# Setting biaxial strain in the (0001) plane to obtain a target minimum direct gap for Ga2CS (P3m1)

The question was which biaxial strain in the (0001) plane gave Ga2CS (P3m1) a minimum direct gap of 1.702 eV, within 0.020 eV. It was answered with calculations using HSE06@PBE in GPAW. Before these calculations, the structures had been relaxed with PBE. The set of settings at which runs could be made was restricted to 0, +1, +2 and +3 %.

Starting at 0 %, the calculated value was 1.890 eV.

A value that was too high came from the first run, which had used the setting at the end of the range. The search therefore continued with +1 % on the only side left, and this run gave 1.828 eV.

A linear estimate from the last two runs put the target at about +3.0 %, so the next run was made at the nearest available setting, +3 %. It gave 1.643 eV.

Following a straight line through the last two points, the target was expected at about +2.4 %. The next run, at +2 %, gave 1.742 eV.

The target of 1.702 eV fell between the results of +2 % and +3 %, two neighbouring settings, and neither result was within the tolerance. The search therefore ended without a match. Of the two, +2 % came closest, with 1.742 eV. Interpolating linearly between the two results gave an estimate of about +2.4 % for the target.